The goal is a Fermi velocity of 4.8 ×10⁵ m/s, within 0.2 ×10⁵ m/s. The candidates are 9 crystals of space group I4/mmm. We compute them one by one using LDA (VWN) in FLEUR. The structures were relaxed beforehand. That was done with PBE+D3(BJ). For each candidate, the mean atomic mass is already known. Here it is:

| candidate | mean atomic mass (u) |
|---|---|
| WN | 98.9 |
| PdBi2 | 174.8 |
| PdAs2 | 85.4 |
| TiN | 30.9 |
| CrN | 33.0 |
| WGe2 | 109.7 |
| WP2 | 81.9 |
| MoN | 55.0 |
| LaI2 | 130.9 |

Earlier results for crystals of space group I4/mmm show a trend. Those with a higher mean atomic mass mostly have a higher Fermi velocity. We use this to guide the choice.

We calculate PdBi2 first and get 8.9 ×10⁵ m/s. That is too high. So we want a crystal whose mean atomic mass is lower. We take WP2, with a mean atomic mass of 81.9 u. It gives 6.8 ×10⁵ m/s. The result is too high, so the next mean atomic mass should be lower. CrN has 33.0 u. It gives 3.3 ×10⁵ m/s. The last two results define a straight line. That line reaches the target near a mean atomic mass of 54.0 u. So we take MoN, at 55.0 u, and get 4.8 ×10⁵ m/s. This is close enough to 4.8 ×10⁵ m/s. So this crystal is the one we wanted.